Screening of point defects in crystals that contain sulfur for a target value of substitution energy

A crystal with a substitution energy of 1.043 eV, within a tolerance of 0.100 eV, is sought among 13 point defects in crystals that contain sulfur. Calculations are performed one crystal at a time, with PBE in VASP.

Earlier calculations provide the change in volume per atom for every candidate, as shown below.

| candidate | crystal structure | defect | change in volume (%) |
|---|---|---|---|
| Mg2TeS | Cm | Cl-doped, +2.4% biaxial strain in the (11-20) plane, cell of 32 atoms | −0.2 |
| Zn6SeS5 | P3m1 | Al-doped, cell of 36 atoms | 1.5 |
| Re3MoTe4S4 | R3m | As-doped, cell of 24 atoms | −0.7 |
| CdZnS2 | P-4m2 | In-doped, −1.5% biaxial strain in the (001) plane, cell of 32 atoms | 1.0 |
| Cu3AsS4 | Pmn2_1 | P-doped, cell of 32 atoms | −1.4 |
| Cs2BaHfS4 | P-3m1 | Sc-doped, cell of 32 atoms | −4.0 |
| NiPS | P2_13 | Se-doped, cell of 24 atoms | 1.3 |
| S | P3_121 | Bi-doped, cell of 27 atoms | 3.3 |
| GeSn2Te2S | P3m1 | Sb-doped, cell of 24 atoms | 1.6 |
| MnCr2S4 | spinel | Al-doped, cell of 28 atoms | −0.4 |
| CaLu2S4 | spinel | In-doped, cell of 28 atoms | −0.4 |
| SrLi4S2Br2 | P4/mmm | Hg-doped, cell of 36 atoms | 2.0 |
| AlGaCdS4 | P2 | Hg-doped, cell of 28 atoms | 0.1 |

In earlier results for point defects in crystals that contain sulfur, the change in volume per atom and the substitution energy mostly rise together: a larger change in volume per atom goes with a higher substitution energy. This trend is used in selecting the next candidate.

1. The search begins with P-doped Cu3AsS4, giving −0.558 eV.
2. As the last result is too low, In-doped CdZnS2, with a larger change in volume per atom (1.0 %), was calculated next and gave 1.092 eV.

The target of 1.043 eV is thereby met within the tolerance, and this crystal is identified as the one sought.